We searched for the biaxial strain in its plane at which the band gap of Hf2TeSeS2 (single layer) equals 1.092 eV to within 0.009 eV. All runs used r2SCAN as implemented in GPAW. Runs can be performed at 0, +0.5, +1 and +1.5 %, and at no other setting.

The first run, at 0 %, gave 0.921 eV. The search began at an extreme setting. That run gave a value below the target. All remaining candidates therefore lie on one side. The next run, at +0.5 %, gives 0.981 eV.

Drawing a straight line through the last two results gives about +1.43 % for the target. The closest setting available, +1.5 %, gave 1.092 eV. This meets the tolerance. In total, the search required three runs.